Finding the pressure that gives LiAgO (half-Heusler) the density we want

We run VASP with r2SCAN on LiAgO (half-Heusler) and change the pressure until the density lands on 5.7 g/cm³, within 0.1 g/cm³. The runs are limited to 0, 5, 10 and 20 GPa, and nothing in between.

We start at 20 GPa and get 6.7 g/cm³.

Right now we are too high. Here the physics helps: pressure raises the density. That points us to 10 GPa, which gives 6.3 g/cm³.

The linear estimate from the last two runs puts the target at about -5.0 GPa. So we go to 0 GPa, the nearest setting we have, which gives 5.7 g/cm³.

We now hit 5.7 g/cm³ within the tolerance, which finishes the search after three runs.